**Searching among crystals that contain iron for a target Debye temperature**

The question in this section is which of 10 crystals that contain iron has a Debye temperature of 224.0 K, to within 10.0 K. The Debye temperature was calculated one candidate at a time with PET-OMat-S in UPET.

The volume per atom of each candidate is already known from earlier calculations and is listed in the table below.

```
candidate	volume per atom (Å³)
FeCoNi6B4 (Amm2)	8.75
AlFe2Sn (R-3m)	13.55
MnFeCoPd (Pmmm)	13.36
FeSe (NiAs type)	16.82
Al2Fe (I4/mmm)	12.75
Ga2FeO4 (spinel)	11.08
AlFe2Sn (Heusler)	13.46
Fe3CoB2 (Fmm2)	8.95
FePtB2 (Pmc2_1)	9.45
HfFe2 (cubic Laves)	13.96
```

For crystals that contain iron, earlier results suggest that a larger volume per atom usually goes with a lower Debye temperature. This trend helped to decide which candidate to try next. The calculation for Ga2FeO4, the first candidate, gives 509.5 K. Since the result is too high, I moved to FeSe, whose volume per atom is larger at 16.82 Å³, and this gives 224.6 K. This is close enough to 224.0 K to meet the tolerance, so this crystal is the one that was wanted.